# Search over biaxial strain in the (001) plane for a wanted mean nearest-neighbour distance of SnO2 (rutile)

This workflow looks for the biaxial strain in the (001) plane that brings the mean nearest-neighbour distance of SnO2 (rutile) to 2.0564 Å, allowing a deviation of 0.0010 Å, and answers the question with PBEsol calculations in Quantum ESPRESSO 7.5. The available settings are -1.5, -1, -0.5 and 0 %, and runs at any other setting are not possible.

Starting at 0 %, the workflow obtains 2.0665 Å. It is known that stretching a crystal usually moves its atoms apart. With the value so far too high, the workflow continues on the side this indicates and calculates -0.5 %, which yields 2.0565 Å. This result lies within the tolerance around the target of 2.0564 Å, so the search stops here after two runs.